# Searching crystals of two elements for a chosen elastic constant C33

The question is which of 14 crystals of two elements has an elastic constant C33 of 193.2 GPa, within 20.0 GPa. We calculate the elastic constant C33 with MACE-MPA-0 in MACE, one candidate at a time. Earlier calculations give us the volume per atom for each candidate. They are collected here:

| candidate | volume per atom (Å³) |
|---|---|
| WC (WC type) | 10.234 |
| NbTe4 (P4/mcc) | 29.457 |
| Zr4N3 (R3m) | 14.055 |
| Pd2Pt3 (R-3m) | 15.515 |
| Ge3Sb4 (P31c) | 31.535 |
| Si3N4 (P6_3/m) | 10.582 |
| Ge3C (P-6m2) | 18.306 |
| In4Au (I4_1/a) | 25.577 |
| ThPd3 (P6_3/mmc) | 18.706 |
| Al2Ru (P4/mmm) | 16.779 |
| Li9Sn4 (P6_3/mmc) | 19.015 |
| CuIr (WC type) | 13.361 |
| MgB2 (P6/mmm) | 9.461 |
| InAs (wurtzite) | 29.736 |

Among crystals of two elements, a larger volume per atom has mostly gone with a lower elastic constant C33 in earlier results, so we can use the volume per atom as a guide. For the first run we take Ge3Sb4 and get 48.6 GPa. The value is below the target, so we move to In4Au, with its smaller volume per atom of 25.577 Å³. It gives 59.6 GPa. The result is below the target, so we pick a crystal with a smaller volume per atom, namely ThPd3 at 18.706 Å³, and get 204.3 GPa. Since the result is within the tolerance of the target value, this is the crystal we wanted.